Question: at which strain along [110] under uniaxial stress does the uniaxial stress of LiH (rock salt) reach 2.94 GPa, within 0.30 GPa? Calculations with LDA in SIESTA 5.4.2 answer it. The accessible settings are limited to -3, -1.5, +1.5 and +3 %.

A first run at -3 % yields -3.66 GPa.

-1.5 % is chosen next, because the value is too low and more stretching needs more tensile stress. It gives -1.74 GPa.

The last two runs give a linear estimate of about +2.2 %. At +1.5 %, the nearest available setting, the result is 1.64 GPa.

Drawing a straight line through the last two results puts the target near +2.7 %. The run at +3 %, the nearest setting, gives 3.09 GPa.

This lies within the tolerance of the target, so no further run is needed. Total: four runs.